Using the unnamed code with r2SCAN, we search for the share of Pb replaced by Hg at which the lattice parameter a of SnPb3S4 (Cmmm) equals 7.91 Å to within 0.03 Å. We are restricted here to a fixed set of settings, namely 0, 33.3, 66.7 and 100 %.

A first run at 33.3 % gives a value of 8.18 Å.

That lies above the target. To see which direction helps, we add a run at 0 %, and obtain 8.40 Å.

If we draw a straight line through the last two results, it meets the target near 74 %. We therefore run at 66.7 %, the closest available setting, and obtain 8.05 Å.

By a linear estimate through the last two runs, the target lies near 93 %. The run at 100 %, the nearest available setting, gives 7.89 Å.

With this, the target of 7.91 Å is met within the tolerance, and we stop.